Among 16 sheets that contain tellurium, we search for one whose effective electron mass is 0.20 mₑ within 0.02 mₑ. The candidates are calculated one by one with r2SCAN+D3(BJ), using VASP.

From earlier calculations, the minimum direct gap of each candidate is already known. The values are listed below.

| candidate | form | minimum direct gap (eV) |
|---|---|---|
| BiSb3Te2Se4 | single layer | 1.251 |
| In6TeSe2S3 | single layer | 1.828 |
| InSiTe3 | single layer | 1.174 |
| W3MoTeS7 | 2 layers | 1.299 |
| BiSb3Te6 | 2 layers | 0.675 |
| In4Te2SeS | 2 layers | 1.094 |
| TiGeTe6 | 2 layers | 0.517 |
| GaSb3Te2SeS3 | single layer | 0.745 |
| W2TeSe2S | 2 layers | 0.823 |
| Bi3SbTe3Se3 | single layer | 1.369 |
| Ga2TeS | 2 layers | 0.816 |
| W2TeSe3 | 2 layers | 1.418 |
| Mo2TeSe2S | single layer | 1.463 |
| WMoTeSe3 | single layer | 1.428 |
| CdMoTeO6 | 2 layers | 3.572 |
| BiTeI | 4 layers | 0.777 |

For sheets that contain tellurium, earlier calculations show that the effective electron mass is mostly larger where the minimum direct gap is larger. We made use of this trend when choosing candidates.

Our first candidate, CdMoTeO6, gives an effective electron mass of 1.10 mₑ. The result is above the target. We therefore pick In4Te2SeS, whose minimum direct gap is smaller at 1.094 eV, and obtain 0.19 mₑ. This is the crystal we were looking for, so the search ends here.